This page records a search for the biaxial strain in the (001) plane at which the density of LaAlSi (I4_1md) comes to 4.718 g/cm³, with a tolerance of 0.010 g/cm³. All runs use PBE in VASP 6.6.1. Any answer must be taken from the settings that can actually be run, which are -1, 0, +1 and +2 %.

Starting at 0 %, the result is 4.694 g/cm³. As stretching a crystal usually lowers its density, and the result so far is too low, −1 % is tried next. It yields 4.758 g/cm³. None of the available settings is within the tolerance. The target, 4.718 g/cm³, falls between the results for −1 % and 0 %, and these two are neighbours. Of the two, 0 % is closer, with 4.694 g/cm³. Drawing a straight line between the two results gives about −0.4 % for the target.